Our goal is a crystal with a lattice parameter a of 7.969 Å, allowing 0.030 Å either way. There are 8 crystals of space group Fm-3m that contain oxygen to choose from, and each calculation, done with PET-OMat-S in UPET, covers one of them.

The candidates and their known mean atomic mass are as follows.

| candidate | mean atomic mass (u) |
|---|---|
| Y2AlFeO6 | 36 |
| Ba2ZrHfO6 | 64 |
| SrRu2PbO6 | 59 |
| Ca2ZrFeO6 | 32 |
| SrFeRu2O6 | 44 |
| Sr2GaBiO6 | 55 |
| La2AlFeO6 | 46 |
| Sc2AlFeO6 | 27 |

Earlier results for crystals of space group Fm-3m that contain oxygen show that those with a higher mean atomic mass mostly have a larger lattice parameter a. We use this to guide the choice. Starting with SrFeRu2O6, we get 7.848 Å. This is too low, so a crystal with a higher mean atomic mass is chosen next: La2AlFeO6, with a mean atomic mass of 46 u. It gives 7.656 Å. So La2AlFeO6 did not behave as the rule of thumb predicts. The mean atomic mass does not tell the whole story, but we continue the search. Since the result is too low, SrRu2PbO6 comes next. Its mean atomic mass of 59 u is higher. The calculation gives 7.962 Å. This crystal fits the target, and the search is done.